# Finding the strain along [001] under uniaxial stress that gives Si3Ge4Sn (P-4m2) a desired transverse strain

For Si3Ge4Sn (P-4m2), we searched for the strain along [001] under uniaxial stress that brings the transverse strain to 0.355 %, allowing a deviation of 0.050 %, using PBE as implemented in the unnamed code. Runs are available at -1.6, -0.8, +0.8 and +1.6 % and at no other settings.

A first run at −1.6 % returns 0.453 %. The value so far is too high. Since a crystal that is stretched in one direction usually shrinks across it, the next run moved to +0.8 %, which gave −0.213 %. Since the target falls between the values obtained at −1.6 % and +0.8 %, the next run was placed at −0.8 %, which yields 0.222 %. None of the settings gives a result within the tolerance. The target, 0.355 %, falls between the results for −1.6 % and −0.8 %, which sit next to each other in the list. Of these, −1.6 % comes closer, with 0.453 %, while a straight-line estimate between the two gives about −1.26 %.

All of the runs described above are summarised in the following table, in chronological order.

| strain (%) | transverse strain (%) |
|---|---|
| −1.6 | 0.453 |
| 0.8 | −0.213 |
| −0.8 | 0.222 |